Searching crystals that contain barium for a wanted minimum direct gap

I am looking for a crystal among 11 crystals that contain barium whose minimum direct gap is 2.1 eV, within 0.1 eV. Each candidate is calculated in turn with PBE0@PBE in GPAW. All structures had first been relaxed using PBE. Each candidate's mean atomic mass is already available and appears in the table below.

```
candidate           mean atomic mass (u)
BaCaZr2O6 (P4/mmm)                    46
BaCaZr2O6 (P4mm)                      46
BaHfMoO6 (F-43m)                      56
Ba2HfO4 (I4/mmm)                      74
BaMgC2O6 (R-3c)                       28
Ba2LaNbSe6 (C2/m)                     98
Ba2LaNbO6 (Fm-3m)                     60
Ba3ZrSn2O9 (Cmmm)                     59
BaSrHf2O6 (P4/mmm)                    68
BaCaZr2O6 (Amm2)                      46
BaHfAl2O6 (R32)                       47
```

Among crystals that contain barium, the mean atomic mass and the minimum direct gap have mostly moved in opposite directions in earlier results: where the mean atomic mass is higher, the minimum direct gap is usually smaller. The search uses this as a guide. First candidate: BaCaZr2O6 (P4mm), with a minimum direct gap of 6.0 eV. Above target. The next choice is Ba2HfO4, with a higher mean atomic mass of 74 u, giving 6.0 eV. That is too high, so the next candidate should have a higher mean atomic mass: Ba2LaNbSe6, with 98 u. It gives 2.1 eV. The search ends with Ba2LaNbSe6, which gives 2.1 eV, close enough to 2.1 eV, after three runs.